## Screening crystals that contain titanium for a target maximum zone-centre phonon frequency without LO shift

This search looks for a crystal with a maximum zone-centre phonon frequency without LO shift of 783 cm⁻¹, within 30 cm⁻¹, among 16 crystals that contain titanium. The maximum zone-centre phonon frequency without LO shift is calculated with SevenNet-l3i5 in SevenNet, one candidate at a time. Earlier calculations give the mean nearest-neighbour distance for every candidate. They are listed below.

| candidate | structure | mean nearest-neighbour distance (Å) |
|---|---|---|
| Ti3NbCo8 | R3m | 2.48 |
| Zr3HfTi2N6 | P-3m1 | 2.22 |
| Ba2TiRuO6 | P4/mmm | 2.18 |
| BaTi2SnO6 | Amm2 | 1.99 |
| TiSiO4 | Cmmm | 1.84 |
| Ti3Sn | Cu3Au type | 2.95 |
| PbTiO3 | cubic perovskite | 2.15 |
| TiSiO4 | P6_3mc | 1.66 |
| Zr2HfTiN4 | I-4m2 | 2.22 |
| La2TiNiS6 | Fm-3m | 2.50 |
| Ti2Nb3VN6 | P3m1 | 2.14 |
| TiCoIrSi2 | Cmme | 2.38 |
| La2ScTiO6 | P4/mmm | 2.16 |
| LuTiSi2O7 | C2/c | 1.73 |
| Hf4TiC5 | R-3m | 2.29 |
| HfTiInCuO6 | R3 | 2.00 |

Earlier results cover crystals that contain titanium. They show that a larger mean nearest-neighbour distance mostly comes with a lower maximum zone-centre phonon frequency without LO shift. The workflow uses this to pick candidates. The search starts with Zr3HfTi2N6. The result is 577 cm⁻¹. The value is too low. BaTi2SnO6 is calculated next, because its mean nearest-neighbour distance of 1.99 Å is smaller. The result is 625 cm⁻¹. Since the value is too low, the next crystal needs a smaller mean nearest-neighbour distance. LuTiSi2O7 has a mean nearest-neighbour distance of 1.73 Å. Its calculated value is 1127 cm⁻¹. The last two results define a straight line in mean nearest-neighbour distance. This line meets the target near 1.91 Å. TiSiO4 (Cmmm) is nearest to that, at 1.84 Å, and gives 794 cm⁻¹. This crystal meets the tolerance. The search among candidates is complete.